**Tuning the band gap of In2Cd3SiO8 (Cm) by biaxial strain in the (100) plane**

For In2Cd3SiO8 (Cm), the biaxial strain in the (100) plane that gives a band gap of 0.491 eV, within 0.020 eV, is sought with PBE calculations in VASP. The search is limited to runs at -2, -1, 0, +1 and +2 %.

Starting at +1 % gives 0.292 eV. That is too low, and one run does not show which way to go. A second run at +2 % gives 0.174 eV. A straight line through the last two runs reaches the target at about −0.7 %. The nearest available setting, −1 %, gives 0.496 eV. This is within tolerance of the target, 0.491 eV, and the search ends after three runs.